Candidates from a set of 14 crystals of three elements are calculated in turn, with SevenNet-0 in SevenNet, until one has a mean nearest-neighbour distance within 0.020 Å of 2.236 Å. Listed below is the mean atomic mass, already available, for each candidate.

| candidate | mean atomic mass (u) |
|---|---|
| SnPb6S7 (R-3) | 113.3 |
| Co3Ni4Cu (P2/m) | 59.4 |
| Ga2InN3 (Cm) | 49.4 |
| AlIn6N7 (C2/m) | 58.1 |
| CoAuSi2 (Pmc2_1) | 78.0 |
| Au2ClO3 (R-3m) | 79.6 |
| CuScO2 (R3m) | 35.1 |
| Co2CuAg (P-6m2) | 72.3 |
| GaIn5N6 (P3m1) | 60.7 |
| Co6Pd3Ir (Pm) | 86.5 |
| Al2SbP (F-43m) | 51.7 |
| TaNb2C3 (C2/m) | 67.1 |
| HfTa2Si6 (C222) | 78.8 |
| MgCuO2 (R-3m) | 30.0 |

Previous results for crystals of three elements relate the two properties. Those with a higher mean atomic mass mostly have a larger mean nearest-neighbour distance, and this directs the choice.

1. The first candidate is HfTa2Si6. Its mean nearest-neighbour distance comes out as 2.590 Å.
2. To bring the value down, a candidate with a lower mean atomic mass is taken: Ga2InN3, at 49.4 u. The result is 1.998 Å.
3. A straight line through the last two results puts the target at a mean atomic mass of about 61.2 u. Of the remaining candidates, GaIn5N6 is nearest, with 60.7 u. It gives 2.125 Å.
4. Joining the last two results by a straight line gives a mean atomic mass of about 70.6 u for the target. Co2CuAg, whose mean atomic mass is 72.3 u, is the nearest remaining choice and gives 2.567 Å.
5. A linear estimate places the target at a mean atomic mass of about 63.6 u. Among those not yet calculated, TaNb2C3 comes closest with 67.1 u. It yields 2.236 Å.

This is the crystal sought. The search ends after five runs.